### Setting thickness of a film with (11-20) faces to reach a chosen surface energy in NbMoN2 (P-6m2)

For NbMoN2 (P-6m2), the question is which thickness of a film with (11-20) faces yields a surface energy of 2.565 J/m², within 0.010 J/m². The answer is sought through r2SCAN calculations performed with the unnamed code. Results can be obtained at 4.3, 5.8, 7.2 and 8.7 Å. Intermediate or additional settings are not available.

A first calculation is made at 5.8 Å, with the result 2.424 J/m².
A second run is needed to find the direction, the first value being too low. It is made at 7.2 Å and gives 2.371 J/m².
The previous step having gone the wrong way, the run at 4.3 Å, on the opposite side, follows. It returns 2.568 J/m².
The target is thereby reached within the tolerance, which ends the search after a total of three runs.